Dependence of the density of states near the Fermi level of LuH2 (fluorite) on share of Lu replaced by Ti

Calculations with PBEsol in GPAW are used to determine the share of Lu replaced by Ti at which LuH2 (fluorite) has a density of states near the Fermi level of 0.293 states/eV per atom, within 0.010 states/eV per atom. Because the runs were restricted to 25, 50, 75 and 100 %, intermediate settings are not considered here.

The first run, at 25 %, gives 0.221 states/eV per atom.
Because the opening run at the extreme end of the range already produced a value below the target, the search could move in one direction only. At 50 % the result was 0.297 states/eV per atom.
Since the target of 0.293 states/eV per atom is met within the tolerance, the search stops here.